A search among crystals of two elements for a chosen mean nearest-neighbour distance

To find a crystal among 12 crystals of two elements with a mean nearest-neighbour distance of 2.5764 Å, within 0.0200 Å, the candidates were calculated one by one with MACE-MPA-0, using MACE 0.3.16. The table below gives the mean atomic mass of every candidate, which was known beforehand.

```
candidate,structure,mean atomic mass (u)
AlP,Pa-3,29
Ag3P,ReO3 type,89
BAs,R-3m,43
FeCo3,Fm-3m,58
Co3Pt,Cmmm,93
GaAu,P4/nmm,133
Ni7Pt,Fm-3m,76
Ta5Si3,P6_3/mcm,124
Si5Sn,P-6m2,43
MgPd,CsCl type,65
Fe2Ni3,Immm,58
YAg,CsCl type,98
```

Earlier results for crystals of two elements showed that those with a higher mean atomic mass mostly had a larger mean nearest-neighbour distance, and this guided the choice of candidates.

First, YAg was calculated, with a result of 3.1637 Å. The result was too high. A candidate with a lower mean atomic mass was therefore chosen, BAs at 43 u, and it gave 1.9171 Å. The last two results, joined by a straight line, pointed to a mean atomic mass of about 72 u. The nearest remaining candidate, Ni7Pt with 76 u, gave 2.5426 Å. A straight line through the last two results placed the target at a mean atomic mass of about 78 u. Of the remaining candidates, Ag3P came nearest, with 89 u, and gave 2.4059 Å. The result for Ag3P moved away from the target, against the rule of thumb, which showed that the mean atomic mass was not all that mattered. The search was continued. To bring the value up, the search moved to a higher mean atomic mass: Co3Pt, with 93 u, gave 2.5892 Å. This crystal therefore matched the target of 2.5764 Å, and the search was complete after five runs.